### The pressure at which Mo6PbS8 (R-3) attains a chosen shortest interatomic distance

The aim here is to find the pressure at which Mo6PbS8 (R-3) has a shortest interatomic distance of 2.349 Å to within 0.001 Å. We address this with PBEsol in the unnamed code. Runs are available at -2, -1, 0, 0.3, 0.7, 1.5, 3, 5, 7.5 and 10 GPa and at no other settings.

At 0 GPa, the starting point, the result is 2.372 Å. The value so far is too high. Since pressure usually brings the atoms closer together, the next run moved to 5 GPa, which gave 2.359 Å. A straight line through the last two runs reaches the target at about 8.85 GPa. The nearest available setting is 10 GPa, which gives 2.349 Å. This meets the target of 2.349 Å within the tolerance, which concludes the search.